# Pressure as a control on the lattice parameter a of Ca3Ga (Fm-3m)

Calculations with r2SCAN+D4 in VASP serve to locate the pressure at which Ca3Ga (Fm-3m) reaches a lattice parameter a of 7.44 Å, within 0.02 Å. The available settings were limited to 0, 2, 4 and 6 GPa.

The search begins at 2 GPa, with a result of 7.66 Å. So far the result is too high, and because pressure usually shortens the lattice parameters, the search moves to 4 GPa. There the calculation gives 7.51 Å.

The last step went the right way but not far enough, so the next run is at 6 GPa, further on. It gives 7.40 Å. Since the target of 7.44 Å falls between the results for 4 GPa and 6 GPa, and no setting lies between these two, no run can meet the tolerance. Setting 6 GPa gives the closest value, 7.40 Å. Interpolating linearly, the target would be reached at about 5.3 GPa.

All runs described above are listed below in the order in which they were made.

| pressure (GPa) | a (Å) |
|---|---|
| 2 | 7.66 |
| 4 | 7.51 |
| 6 | 7.40 |